## A target minimum direct gap for CdGeP2 (I-42d): search over the strain along [100] under uniaxial stress

The minimum direct gap of CdGeP2 (I-42d) is to be brought to 1.555 eV, within 0.005 eV. The required strain along [100] under uniaxial stress is found by runs with HSE06@PBE, done in GPAW 26.7.0. For the structures, an earlier relaxation with r2SCAN was used. Only the settings -1.5, -0.75, 0, +0.75 and +1.5 % are available for runs.

The starting point is +1.5 %. There, 1.499 eV is found.

Too low a value was returned by the first run. That run had been made at an extreme setting. For this reason the remaining candidates all lie on one side, and 0 % is taken next. The result is 1.555 eV. The tolerance is met, so no further runs are needed.